A search of crystals of space group P-6m2 for a chosen mean nearest-neighbour distance

The question is which of 11 crystals of space group P-6m2 has a mean nearest-neighbour distance of 2.17 Å, within 0.03 Å. The mean nearest-neighbour distance is calculated with LAK in VASP, one candidate at a time. Already known for all of them, the mean atomic mass is shown in the following table.

```
candidate	mean atomic mass (u)
Pd2SnBi	135.13
CsZnAs	91.07
WMoN2	76.95
ZrMoN2	53.80
V2SiAs2S2	49.13
NbIr6W	178.76
ZrHfN2	74.43
In3Pd8Sn	109.54
Ti4AlGaC2	39.02
ZrHf5N6	88.98
Ti3MoN4	36.95
```

Among crystals of space group P-6m2, a higher mean atomic mass has generally gone together with a larger mean nearest-neighbour distance in earlier results, which helps to decide which candidate to try.

The calculation for Ti4AlGaC2, the first candidate, yields a mean nearest-neighbour distance of 2.31 Å.

That is too high, so a crystal with a lower mean atomic mass is chosen next: Ti3MoN4, whose mean atomic mass is 36.95 u. It gives 2.16 Å.

This meets the target of 2.17 Å within the tolerance, so this crystal is the match, after two runs.